This search looks for the share of Sb replaced by P that gives In4Sb3As (Amm2) a lattice parameter a of 4.433 Å ± 0.020 Å. The runs are made with PET-OMat-S+D3(BJ) in UPET 0.3.1. Runs are possible only at 0, 33.3, 66.7 and 100 %.

At 100 %, the first calculation gives 4.205 Å. The first run used a setting at one end of the range. Its value was too low. Only settings on one side remain. The next run uses 66.7 %. It gives 4.319 Å. Joined by a straight line, the last two runs reach the target at about 33 %. So the next run is at 33.3 %, the nearest setting available. It gives 4.443 Å. This matches the target of 4.433 Å within the tolerance. The search stops here.